For Si2N2O (Cmc2_1), I searched for the pressure that brings the band gap to 5.129 eV ± 0.020 eV. All runs used PBEsol in VASP. Only the settings 0, 1.5, 3 and 6 GPa are open to me for calculations.

I started at 6 GPa and obtained 5.353 eV. I started at the end of the available range and got a value that was too high. That leaves only the settings on one side, and I continued with 1.5 GPa, which gave 5.034 eV.

From a straight line through the last two runs I expected the target near 2.8 GPa. The run at 3 GPa, the nearest setting, gave 5.142 eV. The result lies within the tolerance of the target, so no further runs are needed.